Among 9 crystals of four elements, one with a Fermi velocity of 3.73 ×10⁵ m/s, within 0.10 ×10⁵ m/s, was sought. The Fermi velocity was calculated for one candidate at a time with CP2K at the PBE+D3(BJ) level.

For each candidate, the volume per atom was determined in earlier calculations. These values are listed in the following table.

```
candidate        volume per atom (Å³)
GeSnSeC (R3m)                    22.3
CuPbPF (P4/mmm)                  18.9
MgSiAsP (R3m)                    22.2
GaInSbN (Pmm2)                   21.3
ZnPbAsI (Pmm2)                   34.2
AlBSbAs (R3m)                    20.9
GaSbAsN (Pmm2)                   19.6
GaInSbP (R3m)                    27.5
GaInAsN (Pmm2)                   19.1
```

Earlier results for crystals of four elements show that those with a larger volume per atom mostly have a lower Fermi velocity. This is used to guide the choice of candidates. A first calculation for AlBSbAs gave 4.08 ×10⁵ m/s. Since the last result was too high, a candidate with a larger volume per atom was taken. For GaInSbN (21.3 Å³), 7.49 ×10⁵ m/s was obtained. For GaInSbN, the deviation from the target increased, in contradiction to the rule of thumb. Factors other than the volume per atom must contribute, and further candidates were considered. A result above the target was obtained, so GaInSbP was selected, having a larger volume per atom of 27.5 Å³. The calculation gave 3.74 ×10⁵ m/s. The target of 3.73 ×10⁵ m/s is thus met within the tolerance, and the search is concluded after three runs.